## Which thickness of a film with (001) faces yields the wanted mean nearest-neighbour distance for IrW (Pmma)

At what thickness of a film with (001) faces does IrW (Pmma) have a mean nearest-neighbour distance of 2.648 Å, within 0.003 Å? PBEsol runs in GPAW 26.7.0 are used to find out. At 4.8, 9.6, 14.4 and 19.2 Å a run is possible, and at no other setting.

Starting at 14.4 Å yields 2.696 Å. Too high so far. With a single point the direction is unknown, so 19.2 Å is tried next, giving 2.700 Å. The last step went the wrong way. Next comes 9.6 Å, on the other side. It gives 2.684 Å. Going the same way, the search continues at 4.8 Å. Result: 2.649 Å. Close enough to 2.648 Å. The search stops after four runs.